# Exercise: tuning the uniaxial stress of Ge3N4 (P6_3/m) through the strain along [0001] under uniaxial stress

Our target is a uniaxial stress of -4.334 GPa for Ge3N4 (P6_3/m), with a tolerance of 0.600 GPa. The quantity to vary is the strain along [0001] under uniaxial stress. Calculations are done with PBE in VASP. Only the settings -1.6, -0.8, +0.8 and +1.6 % are available for the calculations.

We begin at +1.6 %. The result is 5.300 GPa. The value so far is too high. We know that more stretching needs more tensile stress. This tells us which side to search. The next setting is +0.8 %, and it gives 2.645 GPa. We draw a straight line through the last two results. It meets the target near -1.30 %. We run at -1.6 %, the closest setting, and get -6.087 GPa. A linear estimate from the last two runs gives about -1.12 %. The nearest setting we can use is -0.8 %. There the value is -3.050 GPa. Look at the neighbouring settings -1.6 % and -0.8 %. Their results bracket -4.334 GPa. Both miss the tolerance. The best available choice is -0.8 %, at -3.050 GPa. Interpolating linearly gives an estimate of about -1.14 %.

Here are all the runs in a single table. The rows follow the sequence of the work.

```
strain (%)  uniaxial stress (GPa)
1.6                         5.300
0.8                         2.645
-1.6                       -6.087
-0.8                       -3.050
```